At which biaxial strain in the (001) plane does Al4Co2PtRu (Cmmm) reach a density of 8.775 g/cm³, within 0.006 g/cm³? This is determined by calculations with PBEsol in VASP 6.6.1. Runs exist for -1.5, -1, -0.5 and 0 % only. Other settings are not covered.

Starting value: 8.694 g/cm³ at 0 %. The current value is too low. Since stretching a crystal usually lowers its density, the next setting is −1 %, which gives 8.776 g/cm³.

This value meets the target within the tolerance, and the search is finished after two runs. An exact value of 8.775 g/cm³ corresponds, by interpolation, to about −0.988 %.